### Searching selenium-doped crystals for a chosen change in volume per atom

The aim is to find, among 11 selenium-doped crystals, a crystal with a change in volume per atom of 2.4 %, allowing 0.2 %. Calculations with r2SCAN+SOC in the unnamed plane-wave code are done for one candidate after another. Earlier calculations provide the distance to the site's neighbours for all of the candidates, summarised in the table that follows.

\begin{tabular}{lrrr}
\hline
candidate & crystal structure & defect & mean distance to neighbours (Å) \\
\hline
Ti2InN & P6\_3/mmc & Se-doped, cell of 32 atoms & 2.37 \\
ZnS & zinc blende & Se-doped, cell of 32 atoms & 2.43 \\
InAs & rock salt & Se-doped, cell of 32 atoms & 2.89 \\
CdSnAs2 & P-4m2 & Se-doped, cell of 32 atoms & 2.74 \\
Ba3SiO5 & I4/mcm & Se-doped, cell of 36 atoms & 2.23 \\
TiC & rock salt & Se-doped, cell of 54 atoms & 2.37 \\
La3Au3Bi4 & I-43d & Se-doped, cell of 40 atoms & 2.94 \\
ZnO & wurtzite & Se-doped, cell of 36 atoms & 2.25 \\
Ir3S8 & R-3 & Se-doped, cell of 33 atoms & 2.42 \\
TaN & WC type & Se-doped, cell of 36 atoms & 2.39 \\
Cu2ZnSnS4 & I-4 & Se-doped, cell of 40 atoms & 2.49 \\
\hline
\end{tabular}

Among selenium-doped crystals, a larger distance to the site's neighbours has mostly gone together with a smaller change in volume per atom in earlier results, and the search makes use of this. A first calculation on Se-doped Ba3SiO5 yields 5.7 %. Being above the target, this result leads us to Se-doped CdSnAs2, which has a larger distance to the site's neighbours of 2.74 Å. The calculation returns 0.8 %. The last two results, joined by a straight line, point to a distance to the site's neighbours of about 2.57 Å. We take Se-doped Cu2ZnSnS4, whose distance to the site's neighbours of 2.49 Å is closest, and obtain -0.1 %. For Se-doped Cu2ZnSnS4, the value moved the wrong way despite its distance to the site's neighbours, which shows that other factors play a part. The search goes on. Being below the target, this result leads us to Se-doped ZnO, which has a smaller distance to the site's neighbours of 2.25 Å. The calculation returns 2.5 %. This crystal is therefore the one being looked for, and the search stops.